This search goes through 10 crystals of space group P-4m2 for a volume per atom of 20.1 Å³, within 0.6 Å³. LDA calculations in GPAW 26.7.0 treat one candidate at a time.

The mean atomic mass of each candidate is already known:

```
candidate  mean atomic mass (u)
CdPbS2                    95.93
Si3Sn                     50.74
Al3InSb4                  85.35
Ga2FeWGe2                 87.40
MgScGaC2                  32.60
TaSiGe2                   88.57
CuInS2                    60.62
Tl2BiSb                  184.88
LuNbO4                    55.31
Ga2SbP                    73.05
```

Earlier results for crystals of space group P-4m2 suggest that a higher mean atomic mass usually comes with a larger volume per atom. The search uses this. TaSiGe2 comes first. Its volume per atom is 22.6 Å³. The result exceeds the target, so a crystal with a lower mean atomic mass follows. Ga2SbP, with 73.05 u, gives 23.6 Å³. Contrary to the guide, Ga2SbP moves the result away from the target. Other factors besides the mean atomic mass matter here. The search continues. Since the value is too high, LuNbO4 is tried next for its lower mean atomic mass of 55.31 u. It gives 10.7 Å³. A straight line through the last two results puts the target at a mean atomic mass of about 68.24 u. CuInS2 comes nearest among those left, at 60.62 u, and gives 20.1 Å³. The result lies within the tolerance, so this is the crystal being sought.